### Screening crystals that contain gallium for a target minimum direct gap

We search 12 crystals that contain gallium for a minimum direct gap of 3.95 eV, allowing a deviation of 0.10 eV. The calculations, one candidate at a time, use PBEsol in GPAW 26.7.0. The structures entering these calculations come from an earlier relaxation with r2SCAN.

Below you find the mean atomic mass of each candidate, taken as known before the search starts.

| candidate | structure | mean atomic mass (u) |
|---|---|---|
| YGaO3 | C2/m | 41.33 |
| ZnGa2S4 | I-4 | 47.58 |
| AlGaIn6Se8 | Amm2 | 88.59 |
| GaAlN2 | Pmc2_1 | 31.18 |
| AlGaO3 | R3c | 28.94 |
| Ga3SbAsP | Imm2 | 72.80 |
| Al2Ga3Sb5 | C2 | 87.19 |
| Al2GaInN4 | P3m1 | 36.82 |
| AlGa2Sb2P | P3m1 | 73.49 |
| AlGa2P3 | C2 | 43.23 |
| Ga6Sb2AsP3 | C2 | 69.14 |
| AlGa3Sb4 | P-43m | 90.40 |

Since earlier results for crystals that contain gallium show that those with a higher mean atomic mass mostly have a smaller minimum direct gap, we let the mean atomic mass guide our choice.

Our first choice is AlGaIn6Se8. Its minimum direct gap is 0.38 eV.

The result lies below the target. Following the rule of thumb, we pick a crystal whose mean atomic mass is lower, namely AlGaO3 (28.94 u), and obtain 3.98 eV.

This is the crystal we wanted, found after two runs.